Question: which of 9 films with (110) faces has an ionisation energy of 5.967 eV, within 0.100 eV? Ionisation energy was calculated one candidate at a time with PW91 in GPAW. Geometries come from an earlier relaxation with PBE. The table lists the band gap for each candidate, from previous calculations.

```json
[
  {"candidate": "Li2O(110)", "crystal structure": "antifluorite", "film": "14.7 Å", "band gap (eV)": 3.4},
  {"candidate": "AlAs(110)", "crystal structure": "zinc blende", "film": "12.2 Å", "band gap (eV)": 1.0},
  {"candidate": "Cs2PbCl6(110)", "crystal structure": "Fm-3m", "film": "15.3 Å", "band gap (eV)": 1.4},
  {"candidate": "ZnSiP2(110)", "crystal structure": "I-42d", "film": "13.4 Å", "band gap (eV)": 0.9},
  {"candidate": "AgGaS2(110)", "crystal structure": "I-42d", "film": "8.2 Å", "band gap (eV)": 1.6},
  {"candidate": "PbTe(110)", "crystal structure": "rock salt", "film": "18.6 Å", "band gap (eV)": 0.8},
  {"candidate": "Ga2AsP(110)", "crystal structure": "Pmc2_1", "film": "6.9 Å", "band gap (eV)": 1.4},
  {"candidate": "In2SbP(110)", "crystal structure": "–", "film": "8 Å, Sb at the surface", "band gap (eV)": 0.6},
  {"candidate": "SiGeO4(110)", "crystal structure": "C222_1", "film": "10.2 Å", "band gap (eV)": 4.0}
]
```

The choice is guided by earlier results for films with (110) faces, where a larger band gap mostly came with a higher ionisation energy.

Starting with PbTe(110), the ionisation energy comes out as 4.829 eV.

Below target, so the next candidate has a larger band gap: AgGaS2(110) at 1.6 eV. It gives 6.002 eV.

That is close enough to 5.967 eV to be within the tolerance, so this crystal is the one sought.